**Finding a target elastic constant C13 among crystals that contain indium**

One candidate at a time, the elastic constant C13 of 9 crystals that contain indium is calculated with SevenNet-l3i5 in SevenNet 0.13.0 until one comes to 73.16 GPa, within 2.00 GPa. Previously calculated formation energy for each candidate:

```json
[
  {"candidate": "GaInBi2O6", "structure": "P-3m1", "formation energy (eV/atom)": -1.068},
  {"candidate": "Na3Ga2In3N6", "structure": "P-6", "formation energy (eV/atom)": 0.149},
  {"candidate": "GaIn3As2N2", "structure": "R3m", "formation energy (eV/atom)": 0.074},
  {"candidate": "In3AsPN", "structure": "P3m1", "formation energy (eV/atom)": 0.019},
  {"candidate": "In2CO", "structure": "P3m1", "formation energy (eV/atom)": -0.186},
  {"candidate": "Al2GaInO6", "structure": "P-3m1", "formation energy (eV/atom)": -2.316},
  {"candidate": "In2CdSnO6", "structure": "P-6m2", "formation energy (eV/atom)": -1.296},
  {"candidate": "InCuAu2", "structure": "P3m1", "formation energy (eV/atom)": 0.058},
  {"candidate": "Ga3InCd2O8", "structure": "R-3m", "formation energy (eV/atom)": -1.581}
]
```

The choice follows a trend seen in earlier results for crystals that contain indium: where the formation energy is higher, the elastic constant C13 is mostly lower.

The first candidate is In2CdSnO6, with a calculated elastic constant C13 of 77.98 GPa. This is too high, so the next candidate has a higher formation energy: GaInBi2O6, with -1.068 eV/atom. It gives 78.77 GPa. With GaInBi2O6, the result went the wrong way, so the formation energy is not all that counts. The search goes on from here. To bring the value down, In2CO is taken next, with a higher formation energy of -0.186 eV/atom. It gives 73.74 GPa. This is the crystal that was looked for, after three runs.